### Controlling the density of Au3Pd (Cu3Au type) by strain along [001] under uniaxial stress

For Au3Pd (Cu3Au type), we seek the strain along [001] under uniaxial stress at which the density comes to 17.757 g/cm³ within 0.005 g/cm³, using PBEsol calculations in VASP. Calculations are available only at -3, -1.5, 0, +1.5 and +3 %, so the answer must be chosen from these settings.

In the first run, at 0 %, the value obtained is 17.716 g/cm³.

The value so far is too low. Since stretching a crystal usually lowers its density, the next run uses -3 %, which gives 17.757 g/cm³.

This meets the target of 17.757 g/cm³ within the tolerance, and no further runs are needed.